### Screening crystals of three elements for a target maximum zone-centre phonon frequency without LO shift

The task is to find, among 9 crystals of three elements, a crystal whose maximum zone-centre phonon frequency without LO shift is 407 cm⁻¹ to within 20 cm⁻¹. The maximum zone-centre phonon frequency without LO shift is computed with MACE-MPA-0 in MACE, one crystal after another. The mean atomic mass is already known for every candidate and is listed below.

| candidate | mean atomic mass (u) |
|---|---|
| KIO4 (F-43m) | 38.3 |
| GeCO4 (F-43m) | 24.8 |
| Si3GeC2 (I-4m2) | 30.2 |
| Ga2In3Sb5 (R3m) | 109.3 |
| MnFe2Pd (P-6m2) | 68.3 |
| KLuTe2 (R-3m) | 117.3 |
| V2CoAu (P4/mmm) | 89.4 |
| ZrPbS3 (P4mm) | 78.9 |
| CrFeO3 (R32) | 31.2 |

Previous results for crystals of three elements indicate that the maximum zone-centre phonon frequency without LO shift is mostly lower when the mean atomic mass is higher. That helps us choose among the candidates.

Our first candidate, KIO4, gives 797 cm⁻¹. The value exceeds the target. Next is ZrPbS3, with a higher mean atomic mass, namely 78.9 u. The calculation gives 397 cm⁻¹. So this is the crystal we were looking for.